Matching a required longitudinal speed of sound within crystals of space group P3m1 that contain silver

This entry records a search among 10 crystals of space group P3m1 that contain silver for one with a longitudinal speed of sound of 6.086 km/s, within 0.090 km/s. Candidates are calculated one after another with PET-OMat-S, using UPET.

The candidates are listed below with their mean atomic mass, which is already known.

```
candidate  mean atomic mass (u)
Ag2PdSn                  110.22
CuAgPt                   122.17
ScAgS2                    54.24
Co10NiAg                  62.99
CuAg                      85.71
CuAgSnBi                 124.78
Al3CuAg                   50.47
Al3NiAg                   49.50
Co5NiAg6                  83.38
CuAg2Ru                   95.09
```

Among crystals of space group P3m1 that contain silver, a higher mean atomic mass has mostly gone with a lower longitudinal speed of sound in earlier results. The search uses this to pick the next candidate.

CuAg2Ru is tried first and gives 4.417 km/s. Since this lies below the target, the next candidate is Al3NiAg, with a lower mean atomic mass of 49.50 u. It gives 6.067 km/s. With this result the crystal sought has been found, and the search ends.